Search over pressure for a prescribed mean nearest-neighbour distance of CuSbC2O6 (R-3)

We sought the pressure at which the mean nearest-neighbour distance of CuSbC2O6 (R-3) reaches 1.484 Å, within 0.001 Å, using PBEsol calculations in VASP. Runs are available at 0, 1.5, 3 and 4.5 GPa and at no other settings.

The first run, at 0 GPa, gives 1.491 Å. Because pressure usually brings the atoms closer together, a result that is too high points towards 1.5 GPa. The calculation at that setting gives 1.487 Å. A linear estimate based on the last two points places the target near 2.6 GPa. We therefore ran at 3 GPa, the closest setting available, and obtained 1.484 Å. This lies within the tolerance, and the search ends here.

For completeness, the calculations are collected in the following table in chronological order.

| pressure (GPa) | mean nearest-neighbour distance (Å) |
|---|---|
| 0 | 1.491 |
| 1.5 | 1.487 |
| 3 | 1.484 |